### Determination of the thickness of a hydrogen-capped film with (001) faces at which Si (diamond) attains a specified ionisation energy

At which thickness of a hydrogen-capped film with (001) faces does the ionisation energy of Si (diamond) come to 5.28 eV, to within 0.03 eV? This is answered here by r2SCAN calculations using GPAW. No settings other than 4.1, 5.4, 6.8 and 8.2 Å are available for runs.

Starting at 4.1 Å, the calculation yields 5.85 eV. At the outermost setting used in the first run, the value came out too high, which leaves only the settings on one side. Of these, 6.8 Å is taken next and gives 5.46 eV.

Since the target was approached but not reached, the search is continued to 8.2 Å, where 5.30 eV is obtained. Agreement with the target within the tolerance is reached, and the search is closed, three runs having been made.

In the table below, each run is given in the order in which it was performed.

| thickness (Å) | ionisation energy (eV) |
|---|---|
| 4.1 | 5.85 |
| 6.8 | 5.46 |
| 8.2 | 5.30 |